We want to find the pressure at which BeSO4 (I-4) has a volume per atom of 9.55 Å³, give or take 0.20 Å³. The runs use PBE in VASP 6.6.1. The choice is limited to 0, 4, 8, 12 and 16 GPa. Runs at other settings are not possible.

At 0 GPa, the first calculation gives 12.31 Å³. The result so far is too high, and pressure lowers the volume per atom. On that basis the search continues with 4 GPa, which returns 11.04 Å³. Following a straight line through the last two runs leads to roughly 8.7 GPa. The closest available setting, 8 GPa, yields 10.20 Å³. A linear estimate from the last two runs puts the target near 11.1 GPa. We run at 12 GPa, the closest setting available, and get 9.60 Å³. This is within the tolerance, so the search ends here.